PBEsol calculations in GPAW, one candidate at a time, are used to find which of 11 crystals of space group Pm-3m reaches a transverse speed of sound of 3.428 km/s within 0.090 km/s. Each candidate's mean atomic mass is available beforehand:

\begin{tabular}{lr}
\hline
candidate & mean atomic mass (u) \\
\hline
Ca3AsCl3 & 43.1 \\
Sc3PbB & 70.6 \\
Ba3PbO & 127.0 \\
Sc3AlC & 34.8 \\
Sc3TlC & 70.3 \\
Na3LiH4 & 10.0 \\
Sc3InC & 52.3 \\
Ca4Te3Se & 77.8 \\
Sc3GaC & 43.3 \\
ZnSn3S4 & 68.7 \\
Lu3TlC & 148.3 \\
\hline
\end{tabular}

The choice is guided by earlier results for crystals of space group Pm-3m: those with a higher mean atomic mass mostly have a lower transverse speed of sound.

We start with Lu3TlC, whose transverse speed of sound comes out as 2.608 km/s.

The value is too low. Ba3PbO, with a lower mean atomic mass (127.0 u), gives 2.032 km/s.

Against the rule of thumb, the value for Ba3PbO moved away from the target. The mean atomic mass is therefore only a partial guide, and the search proceeds. To raise the result, the next candidate has a lower mean atomic mass: Sc3PbB at 70.6 u, yielding 3.466 km/s.

This crystal fulfils the requirement, and the search is complete after three runs.